This search targets a mean nearest-neighbour distance of 2.280 Å (within 0.002 Å) for Ti3AlB (Pm-3m) by varying the strain along [110] under uniaxial stress. All runs use PBE in CP2K 2026.2. For this question I was limited to -3.6, -2.4, -1.2 and 0 %.

At -1.2 %, the first calculation yields 2.301 Å. At this point my result was too high. It is known that stretching a crystal usually moves its atoms apart, so the next setting I chose was -3.6 %, and it yielded 2.279 Å. This matches the target of 2.280 Å within the tolerance, so I stopped the search after two runs. I estimate by interpolation between the runs that 2.280 Å exactly is reached at about -3.49 %.